Among 8 crystals that contain indium, we look for a shear modulus of 48.43 GPa within 2.00 GPa. Candidates are run one after another with CHGNet 0.3.0 in the chgnet package. For each candidate, the volume per atom from earlier calculations is as follows.

\begin{tabular}{lrr}
\hline
candidate & structure & volume per atom (Å³) \\
\hline
InNi2PO6 & R3 & 10.0 \\
K2NaInF6 & Fm-3m & 16.6 \\
Al3InP4 & P-43m & 21.9 \\
InFe2BiO6 & R3 & 12.3 \\
GaInCu2W4O16 & C2 & 11.8 \\
InAlN2 & P3m1 & 13.3 \\
LiInTe2 & I-42d & 33.8 \\
LaIn3 & Cu3Au type & 27.5 \\
\hline
\end{tabular}

Guiding the search is a trend seen earlier in crystals that contain indium, whose members with a larger volume per atom mostly show a lower shear modulus.

The first candidate is Al3InP4, with a shear modulus of 13.77 GPa. With the result too low, we turn to GaInCu2W4O16, which has a smaller volume per atom (11.8 Å³). Result: 33.75 GPa. The value lies below the target. Next is InNi2PO6, whose volume per atom of 10.0 Å³ is smaller, and it gives 51.63 GPa. Of all the crystals tried in three runs, InNi2PO6 came closest, at 51.63 GPa. The results and the rule guiding the search point to a volume per atom between 10.0 Å³ and 11.8 Å³ for the wanted crystal, yet no untried candidate lies in that window, so the search stops without a match.